Selection from crystals of space group P-6m2 on the basis of effective electron mass

Which of 10 crystals of space group P-6m2 has an effective electron mass of 0.084 mₑ, within 0.020 mₑ? Candidates are calculated one by one, using r2SCAN in VASP 6.6.1.

Earlier calculations give the following values of minimum direct gap for the candidates.

| candidate | minimum direct gap (eV) |
|---|---|
| Sc5InN6 | 1.77 |
| Ca5ZnO6 | 2.98 |
| Al2GaInN4 | 2.15 |
| CsZnAs | 0.81 |
| KMgCO3F | 4.43 |
| RbCaCO3F | 4.97 |
| RbCdCO3F | 2.38 |
| HgPb5S6 | 1.53 |
| Sc2AlGaO6 | 3.98 |
| KCa4AsO3 | 1.93 |

For crystals of space group P-6m2, previous results indicate that the effective electron mass is mostly larger where the minimum direct gap is larger. The choice of the next candidate follows this trend.

First candidate: RbCaCO3F, giving an effective electron mass of 0.567 mₑ. Being too high, this points towards a smaller minimum direct gap. The candidate HgPb5S6, with a minimum direct gap of 1.53 eV, gives 0.347 mₑ. The value exceeds the target. We therefore moved to CsZnAs, whose minimum direct gap is smaller at 0.81 eV, and obtained 0.086 mₑ. This crystal meets the requirement, and no further candidates need checking.